### Finding the pressure that gives Cu2ClF (P4/mmm) a set density

VASP calculations with PBEsol guide the search. The target is a density of 6.089 g/cm³ for Cu2ClF (P4/mmm), within 0.020 g/cm³. We vary the pressure. Our data set gives results at 0, 2, 4 and 8 GPa only.

We start at 2 GPa. The result is 5.753 g/cm³. Our current result is too low. Because pressure raises the density, we choose 8 GPa next. That run gives 6.092 g/cm³. The result is within the tolerance, so no further run is needed. We interpolate between the runs. Exactly 6.089 g/cm³ comes at about 7.95 GPa.